Selection of a crystal with a required maximum zone-centre phonon frequency without LO shift from crystals of three elements

This entry records the search for a crystal, among 8 crystals of three elements, with a maximum zone-centre phonon frequency without LO shift of 145.97 cm⁻¹, within 6.00 cm⁻¹. The maximum zone-centre phonon frequency without LO shift is calculated with PBE+SOC in the unnamed code, one candidate at a time.

For each candidate, the mean nearest-neighbour distance is available from earlier work and appears in the table below.

```
candidate  structure  mean nearest-neighbour distance (Å)
Zn2SeS          P3m1                               2.3901
Ca2SeS         P-6m2                               2.8434
Cd2SeS          P3m1                               2.5968
NaCuTe        P4/nmm                               2.8769
NaAgTe        P4/nmm                               3.0338
CsNaTe        P4/nmm                               3.2365
NaLiTe        P4/nmm                               2.9311
NaAuTe        P4/nmm                               3.0174
```

Previous results for crystals of three elements suggest that the maximum zone-centre phonon frequency without LO shift is mostly lower when the mean nearest-neighbour distance is larger, and the candidates are chosen accordingly. The search begins with NaAgTe, for which the calculated maximum zone-centre phonon frequency without LO shift is 135.24 cm⁻¹. Too low. The search turns to NaAuTe, whose mean nearest-neighbour distance of 3.0174 Å is smaller, and finds 144.44 cm⁻¹. The deviation from the target is within the tolerance, which identifies this crystal as the one sought.